The aim is to find the biaxial strain in the (001) plane at which LaAlO3 (cubic perovskite) has a mean nearest-neighbour distance of 2.017 Å, within 0.002 Å. The mean nearest-neighbour distance is calculated with PBEsol in Quantum ESPRESSO. Only the settings -2.25, -1.5, -0.75 and 0 % are accessible to the calculations.

Run 1 is made at 0 %. Result: 2.044 Å. The current value is too high. Since stretching a crystal usually moves its atoms apart, the next run moves to -1.5 %, which gives 2.023 Å. A straight line through the two latest results gives about -1.93 %. The nearest setting that can be used is -2.25 %. It gives 2.013 Å. Neither -2.25 % nor -1.5 % reaches the tolerance, although the target of 2.017 Å lies between their results and the two settings are neighbours. The search therefore ends without a match. Closest: -2.25 %, with 2.013 Å. By linear interpolation, the target would be reached at about -1.95 %.